A wanted work function within a set of films that contain silicon

Which of these 12 films that contain silicon has a work function of 4.53 eV, within 0.07 eV? We calculate the work function with PBEsol in Quantum ESPRESSO, one candidate at a time.

Before starting, it helps to look at what is already known. The mean nearest-neighbour distance of each candidate has been calculated before and is given below.

```
candidate	crystal structure	film	mean nearest-neighbour distance (Å)
NbSiC2(11-20)	R3m	9.6 Å	1.9070
TaWSi4(010)	Cmmm	11.9 Å	2.5598
MoSi2(0001)	P6_222	11.0 Å	2.4928
PtIrSiGe(100)	Pmn2_1	5.4 Å	2.3844
LaIr2Si2(100)	P4/nmm	4.2 Å	2.4732
ZrTiSiGe(010)	P2_1/m	5.6 Å	2.5353
CoSi2(111)	fluorite	6.1 Å	2.2734
ScSi(001)	Cmcm	9.1 Å	2.5596
HfSi(100)	–	10 Å, Hf at the surface	2.5388
Ta3Si4Ge2(001)	C222	19.9 Å	2.5612
TiPdSi2(100)	Pmn2_1	3.9 Å	2.4554
BaSi2(11-20)	P6/mmm	8.2 Å	2.7199
```

For films that contain silicon, earlier results give a useful rule: the mean nearest-neighbour distance and the work function mostly move in opposite directions, so a larger mean nearest-neighbour distance points to a smaller work function. We let this guide the search.

For ZrTiSiGe(010), our first candidate, the calculation gives 3.90 eV. We fell short, so next comes PtIrSiGe(100), whose mean nearest-neighbour distance of 2.3844 Å is smaller. Its result is 4.87 eV. Drawing a straight line through the two latest results, we expect the target at a mean nearest-neighbour distance of about 2.4373 Å. We take TiPdSi2(100), at 2.4554 Å, and obtain 4.56 eV. This crystal meets the target of 4.53 eV within the tolerance, so it is the one we were looking for. The search took three runs.